**Searching crystals of three elements for a target Debye temperature**

Among 14 crystals of three elements, we look for a Debye temperature of 524.82 K, give or take 20.00 K. The candidates are calculated one after another using PET-OMAD-S in UPET 0.3.1.

Earlier calculations give the mean nearest-neighbour distance of each candidate, listed below.

| candidate | mean nearest-neighbour distance (Å) |
|---|---|
| Si3GeSn3 (Cm) | 2.4748 |
| ZrSiO4 (I4_1/a) | 1.7389 |
| KMgF3 (cubic perovskite) | 2.1611 |
| Mg3PbS4 (Pm-3m) | 2.7126 |
| WTeO6 (P4/mmm) | 1.9111 |
| Cd2TeS (R3m) | 2.5957 |
| ZnHg3Te4 (P-4m2) | 2.7562 |
| HfMoSi (P3m1) | 2.5172 |
| SrHBr (P4/nmm) | 2.7087 |
| Ta3VN4 (P-6m2) | 2.1663 |
| ZrHf3C4 (Pm-3m) | 2.3125 |
| Al2NiCu (R3m) | 2.4648 |
| GaAgSe2 (I-42d) | 2.4700 |
| HfMoSi4 (Cmme) | 2.6225 |

In earlier results for crystals of three elements, mean nearest-neighbour distance and Debye temperature mostly move in opposite directions: a larger mean nearest-neighbour distance tends to mean a lower Debye temperature.

We start with HfMoSi, whose Debye temperature comes out as 258.51 K. With the result below the target, the next choice is KMgF3, which has a smaller mean nearest-neighbour distance of 2.1611 Å. Its result is 540.65 K. With this result within the tolerance, we have found our crystal after two runs in total.